At what thickness of a film with (010) faces does the density of states near the Fermi level of NiPtSi2 (Pmc2_1) reach 0.48 states/eV per atom, within 0.01 states/eV per atom? We answer this with r2SCAN calculations in the unnamed plane-wave code. The settings open to us are limited to 5.7, 11.5, 17.2 and 22.9 Å.

At 17.2 Å the result is 0.41 states/eV per atom.

That is too low, and one run does not show which way to go, so we tried 11.5 Å next, which gives 0.48 states/eV per atom. That is within the tolerance of the target, so the search stops here.